This section describes a search for the pressure that brings the lattice parameter a of AlCo (CsCl type) to 2.78 Å, within a tolerance of 0.01 Å. All runs used PBEsol in the unnamed plane-wave code. The setting can take only the values 0, 5, 10 and 15 GPa, and no other values were available for the calculations.

At 0 GPa, the first calculation yields 2.82 Å.

Our value is too high. We know that pressure usually shortens the lattice parameters, so the next setting to try is 5 GPa, and it yields 2.80 Å.

The linear estimate based on the last two runs is about 10.0 GPa. At 10 GPa, the nearest setting available, the result is 2.78 Å.

This is within the tolerance, so the search is complete.

The table below lists all runs described above, in the order in which they were carried out.

```
pressure (GPa),a (Å)
0,2.82
5,2.80
10,2.78
```